Calculations with PBEsol in GPAW 26.7.0 are used to identify the share of Li replaced by Cu that brings the volume per atom of Li (fcc) to 14.8 Å³, within 0.4 Å³. For this purpose, computations are limited to the values 0, 25, 50, 75 and 100 %.

An initial calculation at 0 % yields 20.3 Å³.

A result above the target at the outermost setting leaves only one direction open for the search. The calculation proceeds to 25 %, which gives 15.0 Å³. This value lies within the tolerance, and the search concludes.